## Setting pressure for a target static permittivity in LaScO3 (P3m1)

This entry seeks the pressure at which LaScO3 (P3m1) has a static permittivity of 22.01. A deviation of 0.20 is accepted. The runs use PBEsol in VASP 6.6.1. Each run must use one of the settings 0, 3, 6 and 12 GPa.

A first calculation at 0 GPa yields 23.68. The opening run used the extreme setting at one end. Its value lay above the target. The remaining candidates all lie on one side of it. Of these, 3 GPa comes next. It yields 22.11. The result matches the target of 22.01 within the tolerance. The search stops after two runs.